# A search among crystals that contain niobium for a given elastic constant C44

We want to find, among 9 crystals that contain niobium, one whose elastic constant C44 is 164.1 GPa to within 5.0 GPa. Each candidate is calculated in turn with PET-MAD-S 1.6 in UPET 0.3.1.

We start from the formation energy of each candidate, which earlier calculations provide, as shown in the following table.

| candidate | formation energy (eV/atom) |
|---|---|
| TaNbN2 (P4/mmm) | −1.064 |
| NbCu2Pt (P4/mmm) | −0.060 |
| Nb4CS3 (P3m1) | −0.874 |
| TaNb3VN5 (R3m) | −1.114 |
| Ta3NbC4 (I4/mmm) | −0.728 |
| NbSi4C5 (P3m1) | −0.187 |
| Ta3NbC2 (P3m1) | −0.696 |
| Nb6PtRh (P4/mmm) | −0.165 |
| Zr2Ti2NbWN6 (P3m1) | −1.457 |

The choice is guided by a pattern seen in earlier results for crystals that contain niobium: a higher formation energy mostly comes with a lower elastic constant C44.

The first candidate is Nb4CS3, and its elastic constant C44 comes out as 116.7 GPa. Below target. The next choice is Zr2Ti2NbWN6, with a lower formation energy of −1.457 eV/atom. Its result is 164.8 GPa. Since the result agrees with the target value, 164.1 GPa, within the tolerance, this is the crystal we wanted.